Tuning the volume per atom of AlP (zinc blende) by share of P replaced by Sb

At which share of P replaced by Sb does AlP (zinc blende) have a volume per atom of 23.147 Å³, within 0.400 Å³? To be answered by PET-MAD-S 1.6+D3(BJ) calculations in UPET. Runs are available only at 0, 25, 50, 75 and 100 %.

Initial setting 75 %, result 26.610 Å³.

Too high. One run does not show the direction, so a second run at 50 %: 24.344 Å³.

The last step helped but did not reach the target, so 25 % is next. It gives 22.254 Å³.

Search ends without a match. The target, 23.147 Å³, falls between the results for the adjacent settings 25 % and 50 %, and both miss the tolerance. 25 % comes closest with 22.254 Å³. A straight line between them crosses the target near 36 %.